# Which of the crystals that contain arsenic has the desired maximum zone-centre phonon frequency without LO shift?

Out of 8 crystals that contain arsenic, we look for a crystal whose maximum zone-centre phonon frequency without LO shift comes to 309 cm⁻¹, allowing 20 cm⁻¹. Its maximum zone-centre phonon frequency without LO shift is computed candidate by candidate with PET-OMat-S in UPET.

Before the search begins, it helps to recall the bulk modulus of each candidate, which earlier calculations have already provided. These values are given in the following table.

| candidate | bulk modulus (GPa) |
|---|---|
| Al2BAs2P (P3m1) | 83.8 |
| CsHg4As3 (P4/mmm) | 21.6 |
| NiSnAs2 (R3m) | 65.8 |
| Ga2InSbAs2 (P3m1) | 46.4 |
| CsFeNiAs2 (I-4m2) | 39.2 |
| Ni2AsI (P-6m2) | 78.8 |
| MnAs2O6 (P-31m) | 130.5 |
| AlGa4As5 (Cm) | 60.8 |

Earlier results for crystals that contain arsenic show that those with a higher bulk modulus mostly have a higher maximum zone-centre phonon frequency without LO shift as well. This trend guides the choice of which candidate to try next.

Our first calculation is for CsHg4As3, and it returns a maximum zone-centre phonon frequency without LO shift of 129 cm⁻¹. Being below the target, the result points toward a higher bulk modulus, so we calculate AlGa4As5 (60.8 GPa) and find 348 cm⁻¹. A straight line through the last two results puts the target at a bulk modulus of about 53.8 GPa. Of the candidates left, Ga2InSbAs2 comes nearest, at 46.4 GPa, and it gives 233 cm⁻¹. The results gathered so far, read alongside the rule that steered the search, point to a bulk modulus somewhere between 46.4 GPa and 60.8 GPa for the crystal we are looking for. None of the remaining candidates lies in that range, so the search stops here. Of all the crystals computed, AlGa4As5 came nearest, at 348 cm⁻¹.